The task is to find which of 9 silver-doped crystals has a change in volume per atom of 1.03 %, give or take 0.09 %. Each candidate is calculated in turn with r2SCAN, using the unnamed code.

Earlier calculations already provide the distance to the site's neighbours of each candidate, as listed below.

| candidate | crystal structure | defect | mean distance to neighbours (Å) |
|---|---|---|---|
| MgZn2O3 | P3m1 | Ag-doped, cell of 48 atoms | 2.197 |
| ZrN | rock salt | Ag-doped, cell of 54 atoms | 2.425 |
| Pt5Rh3 | I4/mmm | Ag-doped, cell of 32 atoms | 2.767 |
| BaPtSi3 | I4mm | Ag-doped, cell of 25 atoms | 2.647 |
| CuPt | R-3m | Ag-doped, cell of 32 atoms | 2.703 |
| Ge3SnTe3Se | Pm | Ag-doped, cell of 32 atoms | 3.086 |
| MoN | P6_3mc | Ag-doped, cell of 32 atoms | 2.320 |
| NbN | NiAs type | Ag-doped, cell of 36 atoms | 2.357 |
| CaCdC2O6 | R-3 | Ag-doped, cell of 40 atoms | 2.338 |

In earlier results for silver-doped crystals, the distance to the site's neighbours and the change in volume per atom have mostly moved in opposite directions, so that a larger distance to the site's neighbours meant a smaller change in volume per atom. The search follows this trend.

1. For Ag-doped Pt5Rh3, tried first, the change in volume per atom is 0.30 %.
2. The result is below the target. Turning to a crystal with a smaller distance to the site's neighbours, we pick Ag-doped BaPtSi3 (2.647 Å) and get 1.48 %.
3. A straight line through the last two results puts the target at a distance to the site's neighbours of about 2.693 Å. Of the candidates left, Ag-doped CuPt comes nearest (2.703 Å), and it gives 0.38 %.

So the search ends without finding the crystal it was looking for. Taken together, the earlier results and the search rule narrow the distance to the site's neighbours down to between 2.647 Å and 2.703 Å, a window that none of the remaining candidates enters. The nearest approach to the target of 1.03 % was made by Ag-doped BaPtSi3, with 1.48 %.